Which of these 10 films that contain tungsten has a density of states near the Fermi level of 0.665 states/eV per atom, within 0.020 states/eV per atom? The density of states near the Fermi level is calculated with LDA in GPAW, one candidate at a time.

Earlier calculations already give the mean nearest-neighbour distance for every candidate, as listed here.

| candidate | crystal structure | film | mean nearest-neighbour distance (Å) |
|---|---|---|---|
| TiWC2(10-10) | R-3m | 5.2 Å | 1.968 |
| WMo(100) | Cmmm | 10.9 Å | 2.640 |
| TaNbWC3(110) | I4mm | 8.8 Å | 2.098 |
| WSiGe(001) | Cmcm | 6.9 Å | 2.521 |
| WN(11-20) | WC type | 7.1 Å | 2.101 |
| Au2W7(001) | – | 14 Å, Au at the surface | 2.714 |
| Nb2ReW3(100) | – | 10 Å, Re at the surface | 2.632 |
| Nb2W7(001) | – | 14 Å, Nb at the surface | 2.704 |
| VW3Si3Ge2(100) | – | 12 Å, V at the surface | 2.487 |
| WSi2(110) | I4/mmm | 4.5 Å | 2.517 |

In earlier results for films that contain tungsten, the ones with a larger mean nearest-neighbour distance mostly had a higher density of states near the Fermi level as well. This serves as a guide for the search. The first candidate is WMo(100), and its density of states near the Fermi level comes out as 0.880 states/eV per atom. Since the result is above the target, a crystal with a smaller mean nearest-neighbour distance comes next. VW3Si3Ge2(100), at 2.487 Å, gives 0.477 states/eV per atom. A straight line through the last two results puts the target at a mean nearest-neighbour distance of about 2.558 Å. Of the candidates left, WSiGe(001) comes nearest, at 2.521 Å, and gives 0.661 states/eV per atom. That matches 0.665 states/eV per atom within the tolerance, so this crystal is the one sought, found after three runs.